### How to search films with (001) faces that contain arsenic for a target minimum direct gap

Among 10 films with (001) faces that contain arsenic, we look for one whose minimum direct gap comes to 0.92 eV, allowing 0.09 eV either way. We calculate the minimum direct gap with r2SCAN in VASP, one crystal at a time. Earlier calculations give us the mean nearest-neighbour distance of every candidate. These values are collected in the following table.

| candidate | crystal structure | film | mean nearest-neighbour distance (Å) |
|---|---|---|---|
| LaAs(001) | rock salt | 9.3 Å | 3.040 |
| GaAs(001) | Pa-3 | 10.6 Å | 2.399 |
| YAsO4(001) | I4_1/a | 11.1 Å | 1.804 |
| AgPbAsS3(001) | P2_1/c | 3.6 Å | 2.394 |
| PdPtAs4(001) | P2_1/c | 6.0 Å | 2.404 |
| In2AsP(001) | P2_13 | 3.7 Å | 2.520 |
| InAs(001) | Pa-3 | 3.7 Å | 2.594 |
| RhAsTe(001) | P2_13 | 6.2 Å | 2.465 |
| PtSbAs(001) | P2_13 | 12.4 Å | 2.525 |
| AlAs(001) | Pa-3 | 3.5 Å | 2.390 |

Earlier calculations on films with (001) faces that contain arsenic show a trend that guides our choice: crystals of this kind with a larger mean nearest-neighbour distance mostly have a smaller minimum direct gap.

To begin, we calculate RhAsTe(001) and obtain a minimum direct gap of 0.48 eV. Too low, so next comes AgPbAsS3(001) with a smaller mean nearest-neighbour distance of 2.394 Å, giving 1.98 eV. To bring the value down, a crystal with a larger mean nearest-neighbour distance is needed. PdPtAs4(001), with a mean nearest-neighbour distance of 2.404 Å, gives 0.47 eV. Too low. So the next pick has a smaller mean nearest-neighbour distance. GaAs(001), with 2.399 Å, gives 0.88 eV. This time the result is 0.88 eV for GaAs(001), and that meets the target. In total we needed four runs.